The question is which strain along [111] under uniaxial stress gives MgO (rock salt) a band gap of 5.62 eV, within 0.01 eV. It was answered by calculations with r2SCAN in VASP. Calculations are available only at the following settings: 0, +0.5, +1 and +1.5 %.

At +0.5 %, the starting point, the result is 5.68 eV. That is too high, and one run alone does not show which way to move, so a second run was made at 0 %. It gives 5.73 eV. A straight line through the last two runs reaches the target at about +1.10 %. The nearest available setting is +1 %, which gives 5.62 eV. That meets the target within the tolerance, which ends the search after three runs.